# YScIn2N4 (R-3m): adjusting strain along [11-20] under uniaxial stress to reach a given electronic permittivity

The question is which strain along [11-20] under uniaxial stress gives YScIn2N4 (R-3m) an electronic permittivity of 8.935, allowing a deviation of 0.005. I answer it with the unnamed plane-wave code, at the PBEsol level. Only the settings -4.5, -3, -1.5 and 0 % are open to calculation.

Beginning with 0 %, I get 9.045. The first run used a setting at one end of the available range, and its result was too high. Only the settings on one side of it are left, so I run −3 % next. It gives 8.952. The last step went the right way but not far enough, so I go on to −4.5 %. It gives 8.935. With this value inside the tolerance, the search is complete after three runs.